**Finding the biaxial strain in the (001) plane at which TaGa3 (I4/mmm) reaches a target mean nearest-neighbour distance**

This workflow looks for the biaxial strain in the (001) plane that brings the mean nearest-neighbour distance of TaGa3 (I4/mmm) to 2.7513 Å, allowing a deviation of 0.0050 Å, and answers the question with PBE calculations in SIESTA. The available settings are -1.2, 0, +1.2 and +2.4 %, and runs at any other setting are not possible.

At 0 %, the starting point, the result is 2.7172 Å. The value obtained so far is too low. Because stretching a crystal usually moves its atoms apart, the search moves to +2.4 %, which gives 2.7828 Å.

Drawing a straight line through the two most recent results puts the target near +1.2 %, so the next run uses the closest available setting, +1.2 %, and obtains 2.7502 Å. With this, the target of 2.7513 Å is met within the tolerance, and no further runs are needed.